## Finding the pressure that gives LiGa2Ir (Heusler) a chosen maximum zone-centre phonon frequency without LO shift

Task: find the pressure that brings the maximum zone-centre phonon frequency without LO shift of LiGa2Ir (Heusler) to 417.60 cm⁻¹. The result may deviate by 2.00 cm⁻¹. We compute with PBEsol in VASP 6.6.1. The search is limited to the settings 0, 3, 6, 9 and 12 GPa.

At 0 GPa, the first run yields 383.72 cm⁻¹.

An extreme setting was tried first. The value there is too low. Only one direction is left open. Setting 3 GPa is run next. It yields 395.46 cm⁻¹.

The linear estimate from the last two runs is about 8.7 GPa. We run the nearest setting, 9 GPa. The result is 416.94 cm⁻¹.

The target of 417.60 cm⁻¹ is met within the tolerance. The search stops here.